For Ti2O (CdI2 type), the lattice parameter a depends on the share of O replaced by N. We look for the setting that gives 2.9372 Å, within 0.0003 Å, using HSE06 in the unnamed code. Runs can only be made at 0, 5.56, 11.11 and 25 %.

We start at 11.11 %. The result is 2.9418 Å. We are above the target so far. To learn which way to go, we calculate at 25 % as well, which gives 2.9510 Å. A linear estimate from the last two runs puts the target at about 4.2 %. The closest setting we can use is 5.56 %, and it gives 2.9379 Å. The change helped, yet the target is still ahead. The next run, at 0 %, yields 2.9366 Å. The search ends without a match. The results for 0 % and 5.56 % bracket 2.9372 Å, yet neither falls within the tolerance. We keep 0 % as the closest, at 2.9366 Å. A linear estimate places the target near 2.6 %.